In this example we had 8 crystals of space group P6_3/mmc and wanted to find one with a band gap of 1.5 eV, within 0.1 eV. We calculated the band gap with WC in Quantum ESPRESSO, one candidate at a time. The structures used here came from an earlier relaxation with PBEsol. We already had the mean atomic mass of all candidates, as shown in the table below.

```
candidate,mean atomic mass (u)
Mg3ReH7,24
Ba3ReH7,55
LaAl3,55
NiRu2,87
CoSiGe,53
Sr3ReH7,41
CuS,48
Ca3ReH7,28
```

We used a trend seen in earlier results for crystals of space group P6_3/mmc: those with a higher mean atomic mass mostly had a smaller band gap. This guided which candidate we picked.

We started with CuS. Its band gap was 0.0 eV. We were below the target. Following the rule of thumb, we tried Mg3ReH7, whose mean atomic mass of 24 u is lower. The result was 2.6 eV. A straight line through the last two results put the target at a mean atomic mass of about 34 u. Of the candidates left, Ca3ReH7 came nearest (28 u), and it gave 1.3 eV. After three runs, the search ended without finding the crystal. The results, together with the rule we followed, put its mean atomic mass between 24 u and 28 u. None of the remaining candidates lay in that window. The nearest value we obtained was 1.3 eV, for Ca3ReH7.